Which of 11 crystals of space group R3m has an effective hole mass of 0.225 mₑ, within 0.050 mₑ? To find out, we calculate the effective hole mass of one candidate after another with PBE in GPAW. The table below gives the band gap of the candidates, as obtained in earlier calculations.

```
candidate   band gap (eV)
MgPbSe2              1.24
CuAgIBr              0.65
Cs2PtI3Cl3           1.15
GeTe                 0.55
BaZrHfSnO6           3.05
MgHgS2               0.80
Al3In2P5             1.38
Al3In2As5            0.54
AlAuAsBr             0.88
MgHfTiPbO6           2.73
Al3In2Sb5            0.39
```

For crystals of space group R3m, previous results indicate that the effective hole mass is mostly larger where the band gap is larger. This trend is used to choose candidates.

1. The search begins with MgPbSe2. Its calculated effective hole mass is 0.656 mₑ.
2. The result lies above the target. We therefore move to a smaller band gap and calculate GeTe (0.55 eV), which yields 0.192 mₑ.

This crystal is the one sought, and the search ends with two runs in total.